For LiAlO2 (R-3m), the biaxial strain in the (0001) plane giving a mean nearest-neighbour distance of 1.9575 Å within 0.0010 Å is located with rigid-ion Morse calculations in LAMMPS 22 Jul 2025. Runs are restricted to -1, -0.5, 0, +0.5 and +1 %, and no other settings can be used.

Starting at 0 %, the result is 1.9477 Å.

It is known that stretching a crystal usually moves its atoms apart. With the current value too low, +1 % was therefore chosen next, and 1.9578 Å was obtained.

Since the target is reached within the tolerance, the search is complete.